The aim is to find the share of Bi replaced by Sb at which SrHfBi6 (P4/mmm) attains a mean nearest-neighbour distance of 3.38 Å, to within 0.01 Å. Calculations with PET-OMat-S in UPET 0.3.1 provide the answer. We restrict the runs to 0, 33.3, 66.7, 83.3 and 100 %, and no intermediate settings are computed.

The search starts at 33.3 %, where the result is 3.28 Å. We need a second point to find the direction, as the result is too low. At 83.3 %, the calculation yields 3.26 Å. The step takes us away from the target, so the next run goes the opposite way, to 0 %, and yields 3.38 Å. This meets the target of 3.38 Å within the tolerance, so no further runs are needed.